### Finding the biaxial strain in the (11-20) plane that gives GaN (wurtzite) a chosen band gap

Which biaxial strain in the (11-20) plane gives GaN (wurtzite) a band gap of 1.684 eV? We accept any result within 0.030 eV. To find out, we run PBEsol calculations in VASP. Keep in mind that only a few settings are available. They are 0, +1.2, +2.4 and +3.6 %.

At 0 %, the first calculation yields 1.901 eV.

The first run sat at one end of the range of settings, and its result came out too high. That leaves settings on one side only. The next run, at +2.4 %, gives 1.478 eV.

The last two runs define a straight line. That line hits the target near +1.2 %. We run at +1.2 %, the nearest setting, and obtain 1.694 eV.

This is within the tolerance. So the search stops here.